Target: a longitudinal speed of sound of 5.692 km/s, within 0.200 km/s. Candidates: 15 crystals of three elements. Method: PET-OMat-S in UPET, one calculation per candidate.

Here is the mean atomic mass of every candidate, which is known beforehand.

```
candidate	mean atomic mass (u)
FeCo2Ni (C2/m)	58.1
NbSiAs (P4/nmm)	65.3
CdCuS2 (P3m1)	60.0
Ag2PtIr (P4/mmm)	150.8
CoAu3Sn4 (P2/m)	140.6
Nb7MoN8 (Pmm2)	53.6
NbCrO4 (Cmmm)	34.8
NaZnP (half-Heusler)	39.8
Co2AgIr (P3m1)	104.5
TaW2C3 (P-6m2)	97.4
ZrHf3O8 (C222)	62.9
BaGa4Cu3 (P4/mmm)	75.9
Co2PdSi6 (P-3m1)	43.6
Ta2NbRu3 (P4/mmm)	126.3
Al2CoNi (Heusler)	42.9
```

Earlier results for crystals of three elements show that those with a higher mean atomic mass mostly have a lower longitudinal speed of sound, which helps guide the choice.

1. For the first candidate, Co2PdSi6, the calculated longitudinal speed of sound is 6.209 km/s.
2. Too high, so the next pick has a higher mean atomic mass. That is FeCo2Ni, at 58.1 u, and it comes out at 5.597 km/s.

This is the crystal we were looking for, found after two runs.